### Searching crystals that contain nickel for a target Fermi velocity

The task is to find, among 14 crystals that contain nickel, a crystal with a Fermi velocity of 2.92 ×10⁵ m/s, to within 0.10 ×10⁵ m/s, calculating one candidate at a time with PW91 in VASP 6.6.1. All crystal structures had been relaxed with PBE before these calculations were run. For every candidate the mean atomic mass is already known, and here it is:

| candidate | mean atomic mass (u) |
|---|---|
| TaAl2Ni (I-4m2) | 73.40 |
| ZnCdFeNi (Pmm2) | 73.08 |
| ZnFeNiAu (Pmm2) | 94.22 |
| FeNi (R-3m) | 57.27 |
| NiSi (Pmmn) | 43.39 |
| AlNi (CsCl type) | 42.84 |
| Fe2Ni (I4/mmm) | 56.79 |
| AlNi (Pmmn) | 42.84 |
| TaNiWMo (F-43m) | 129.86 |
| TiNiWMo (F-43m) | 96.59 |
| MgZnFeNi (Pmm2) | 51.06 |
| AlNiWMo (F-43m) | 91.37 |
| FeNi (C2/m) | 57.27 |
| CoNiAs2 (P-3m1) | 66.87 |

Among earlier results for crystals that contain nickel, those with a higher mean atomic mass mostly have a lower Fermi velocity, so that is what guides the choice here.

The first candidate is TiNiWMo, with a Fermi velocity of 2.58 ×10⁵ m/s. We're below the target, so we pick AlNiWMo, whose mean atomic mass of 91.37 u is lower. That gives 3.04 ×10⁵ m/s. We're above the target, so we pick ZnFeNiAu, whose mean atomic mass of 94.22 u is higher. That gives 2.60 ×10⁵ m/s. We were aiming for 2.92 ×10⁵ m/s, and combining everything computed so far with the rule we searched by, the wanted crystal should have a mean atomic mass between 91.37 u and 94.22 u. The trouble is that no untried candidate lies in that range. Across three runs, the closest value was 3.04 ×10⁵ m/s, for AlNiWMo.